At what share of Hg replaced by Be would the mean nearest-neighbour distance of HgS (zinc blende) reach 2.180 Å, within 0.020 Å? Calculations with PBEsol in GPAW were used to find out. Only a fixed set of settings was available for the simulations: 0, 25, 50, 75 and 100 %.

The first run, at 50 %, gave 2.241 Å. The first value was too high. Without knowing which way to move, we ran a second calculation at 75 %, which gave 2.189 Å. This result fell within the tolerance, so no further runs were needed. In all, the search took two runs.